# W2SeS3 (Cm): biaxial strain in the (100) plane required for a specified mean nearest-neighbour distance

This search looks for the biaxial strain in the (100) plane that brings the mean nearest-neighbour distance of W2SeS3 (Cm) to 2.4195 Å, to within 0.0010 Å, using GFN1-xTB calculations in tblite 0.8.0. Runs are available only at the following settings: -2, -1, 0, +1 and +2 %.

A first calculation at 0 % gives 2.4310 Å. The current value is too high. Since stretching a crystal usually moves its atoms apart, the next run uses -1 %, which gives 2.4250 Å. A straight line through the last two runs reaches the target at about -1.9 %. The nearest available setting is -2 %, which gives 2.4196 Å. This value is close enough to the target, and the search stops here.